This section searches 13 crystals that contain phosphorus for a crystal with a density of 3.349 g/cm³, to within 0.070 g/cm³. Each candidate in turn is calculated in VASP 6.6.1 with r2SCAN.

For every candidate the mean atomic mass is known in advance. The values are given below.

| candidate | structure | mean atomic mass (u) |
|---|---|---|
| Ga2AsP | Pmn2_1 | 61.34 |
| Al4P3N | Pm-3m | 26.86 |
| RbScPBr | R3m | 60.33 |
| AlGa3P3N | Pmm2 | 42.88 |
| ScP2S4I | P4/mmm | 45.26 |
| ScP | rock salt | 37.97 |
| In4AsP3 | Amm2 | 78.39 |
| In3SbP2 | I-4m2 | 88.03 |
| Cs4HgP2 | R-3m | 113.45 |
| Al6Sb2P3N | P3m1 | 42.70 |
| Li3LaAsP | P3m1 | 44.27 |
| Al2In2As3P | Pmm2 | 67.42 |
| Al6SbAs2P3 | Pm | 43.87 |

Earlier results for crystals that contain phosphorus show that those with a higher mean atomic mass mostly have a higher density. This trend guides the choice of candidates.

1. We begin with Ga2AsP, which gives 4.752 g/cm³.
2. This is too high, so a crystal with a lower mean atomic mass comes next: Al4P3N, with 26.86 u. It gives 3.131 g/cm³.
3. A linear estimate from the two latest results places the target near a mean atomic mass of 31.50 u. Among the remaining candidates, ScP (37.97 u) is closest, and its result is 3.343 g/cm³.

With this result inside the tolerance, the search among the crystals stops here.